## Setting biaxial strain in the (001) plane to reach a given volume per atom in Th3Tl5 (Cmcm)

Task: find the biaxial strain in the (001) plane at which the volume per atom of Th3Tl5 (Cmcm) reaches 28.663 Å³, within 0.020 Å³. Calculations with r2SCAN in the unnamed plane-wave code. Runs are available only at -0.5, 0, +0.5 and +1 %.

Start at 0 %. Result: 28.490 Å³. +0.5 % was chosen next because stretching a crystal usually gives it more volume and the value so far is too low. It gives 28.652 Å³. That meets the tolerance. No further runs needed.